Finding the thickness of a hydrogen-capped film with (0001) faces that gives C (P6_3/mmc) the wanted minimum direct gap

The goal is a minimum direct gap of 3.024 eV, within 0.020 eV, for C (P6_3/mmc). The setting to adjust is the thickness of a hydrogen-capped film with (0001) faces, and each run uses HSE06@PBE in GPAW. Before these calculations, the structures had been relaxed with another method, r2SCAN. For this exercise, the available settings are limited to 6.2, 8.3, 10.4 and 12.5 Å.

The search begins at 8.3 Å, which gives 3.231 eV. This is too high, and a single run does not show which way to go, so a second run is made at 6.2 Å. It gives 3.358 eV. Since the last step went the wrong way, we go to 10.4 Å instead and obtain 3.096 eV. Right direction, but not far enough yet. A run at 12.5 Å gives 3.018 eV. The target of 3.024 eV is now met within the tolerance, and the search is complete.